## A crystal with a prescribed ionisation energy from among films that contain indium

Which of 15 films that contain indium reaches an ionisation energy of 5.813 eV, within 0.070 eV? To answer this, I computed the ionisation energy of one candidate at a time with LDA in GPAW 26.7.0. The structures used here had been relaxed with PBE in advance.

The following table gives the previously calculated band gap for each candidate.

```
candidate          crystal structure                    film  band gap (eV)
Ga2InAsP2(100)                     –  8 Å, As at the surface          1.209
AlInP2(11-20)                    R3m                   6.1 Å          0.568
AlInS3(10-10)                    R-3                   7.3 Å          1.309
GaInSbP(11-20)                   R3m                   8.6 Å          0.832
InAs(110)                zinc blende                   8.7 Å          0.674
ScInS3(010)                       Cm                   3.8 Å          1.981
InSb(110)                zinc blende                   9.3 Å          0.609
InCuSe2(110)                   I-42d                   4.2 Å          1.183
GaInN2(010)                   Pmc2_1                  17.7 Å          0.410
Ga4In2SbAsP4(100)                  –  8 Å, Sb at the surface          1.115
GaInP2(100)                   Pmn2_1                   4.0 Å          1.941
InTe(101)                     I4/mcm                   5.5 Å          0.327
NaInF4(11-20)                   R-3m                   3.9 Å          4.650
In2PN(11-20)                    P3m1                   9.7 Å          0.288
ScInN2(001)                        –  9 Å, In at the surface          0.302
```

Earlier results for films that contain indium show that those with a larger band gap mostly have a higher ionisation energy. I used this trend to guide the choice of candidates.

The first candidate was InCuSe2(110), for which I obtained an ionisation energy of 5.342 eV. Since the result is below the target, the next candidate was GaInP2(100), with a larger band gap of 1.941 eV. This gave 5.767 eV. This matches the target of 5.813 eV within the tolerance, so the search ended here after two runs.